### Tuning the density of Zn2GeSnO6 (R3) by pressure

To find the pressure at which Zn2GeSnO6 (R3) has a density of 6.59 g/cm³ within 0.03 g/cm³, runs at several settings are calculated with PBE in GPAW 26.7.0. Calculations are available only at 0, 4, 8, 12 and 16 GPa.

The calculation at 0 GPa, the first in the series, gives 6.28 g/cm³.
The value found up to this point is too low. Pressure raises the density, so the search moves to 8 GPa, where the result is 6.59 g/cm³.
Since the value is now within the tolerance, no further runs are needed. The search took two runs in all.